A crystal with the target effective electron mass among crystals of space group R3m that contain oxygen

I looked for a crystal among 13 crystals of space group R3m that contain oxygen with an effective electron mass of 0.50 mₑ, within 0.01 mₑ, calculating the effective electron mass for one candidate at a time with PBE in CP2K 2026.2.

For reference, the candidates and their minimum direct gap, known from earlier calculations, are:

```
candidate   minimum direct gap (eV)
ScZnGaO4                        2.3
BaSrZr2O6                       3.2
ZrAlAg2BO6                      1.0
Mg3Zn4O7                        1.1
Na2ZrAlBO6                      3.0
MgScGaO4                        3.1
ZrSi2GeO8                       3.8
ScInO3                          2.1
KIO3                            2.1
ScGaO3                          1.9
MgZn2Cd2O5                      0.3
Y2ZnO4                          2.3
MgZn3O4                         1.0
```

Among crystals of space group R3m that contain oxygen, a larger minimum direct gap has mostly gone with a larger effective electron mass in earlier results, and I chose candidates accordingly. For the first candidate, ScGaO3, the calculation gives 0.28 mₑ. The value is below the target. Moving to a larger minimum direct gap, I calculated BaSrZr2O6, whose minimum direct gap is 3.2 eV, and found 0.50 mₑ. That is within the tolerance of the target, and I stopped the search at this crystal.